### Step by step: screening crystals that contain carbon for their maximum zone-centre phonon frequency without LO shift

We want to find, among 13 crystals that contain carbon, a crystal with a maximum zone-centre phonon frequency without LO shift of 1189 cm⁻¹, allowing 30 cm⁻¹ either way. The maximum zone-centre phonon frequency without LO shift is calculated for one candidate after another with PET-MAD-S 1.6 in UPET 0.3.1.

Here is the mean atomic mass of each candidate, known before the search begins.

```
candidate  structure  mean atomic mass (u)
HfMoC           P3m1                    95
VWC2           P-6m2                    65
Tl2CS           R-3m                   113
GeSn6C9          R3m                    56
Zr4HfC2N3         Cm                    61
TiMoCN           R3m                    42
SrAg4TeC         R3m                    94
SrMgC4          Cmmm                    27
Nb2AlC      P6_3/mmc                    56
Ta2WCN2        P-6m2                    98
TaMoC2           P-6                    75
LiZnC12       P6/mmm                    15
Nb4P3C          P3m1                    60
```

When we look at earlier results for crystals that contain carbon, a higher mean atomic mass tends to go with a lower maximum zone-centre phonon frequency without LO shift. That gives us a sensible way to choose.

1. First up is TaMoC2, for which we obtain 804 cm⁻¹.
2. We are below the target, so we go to GeSn6C9, whose mean atomic mass of 56 u is lower. This gives 1205 cm⁻¹.

This crystal matches the target closely enough, and the search is complete.